## Screening crystals that contain phosphorus by minimum direct gap

Here we search among 13 crystals that contain phosphorus for one with a minimum direct gap of 1.309 eV, within 0.050 eV. Each candidate is calculated in turn with PBE in SIESTA 5.4.2. We took the crystal structures as relaxed beforehand with PBEsol.

The table below lists the known mean atomic mass of each candidate.

<table>
<tr><th>candidate</th><th>mean atomic mass (u)</th></tr>
<tr><td>In7AsP6 (Cm)</td><td>76</td></tr>
<tr><td>BaSrPI (R3m)</td><td>96</td></tr>
<tr><td>Si2P2S (Cmc2_1)</td><td>30</td></tr>
<tr><td>LiHgPO4 (Pnma)</td><td>43</td></tr>
<tr><td>Ga4InAs2P3 (R3m)</td><td>64</td></tr>
<tr><td>RuP2 (Pnnm)</td><td>54</td></tr>
<tr><td>AlIn4As2P3 (R3m)</td><td>73</td></tr>
<tr><td>Al7AsP6 (Cm)</td><td>32</td></tr>
<tr><td>AlInP2 (F-43m)</td><td>51</td></tr>
<tr><td>AlGaSbP (R3m)</td><td>62</td></tr>
<tr><td>Li16TaNbP8O (R3)</td><td>24</td></tr>
<tr><td>Al6AsP5 (Pm)</td><td>33</td></tr>
<tr><td>AlPO4 (P3_121)</td><td>20</td></tr>
</table>

Within crystals that contain phosphorus, earlier results show the mean atomic masses and minimum direct gaps mostly moving in opposite directions, with a higher mean atomic mass usually meaning a smaller minimum direct gap. This is what guides our choice.

We start with RuP2, which gives 0.978 eV. The result is below the target, so we pick a crystal with a lower mean atomic mass. AlInP2, at 51 u, gives 1.286 eV. With this result inside the tolerance, the search has found its crystal after two runs.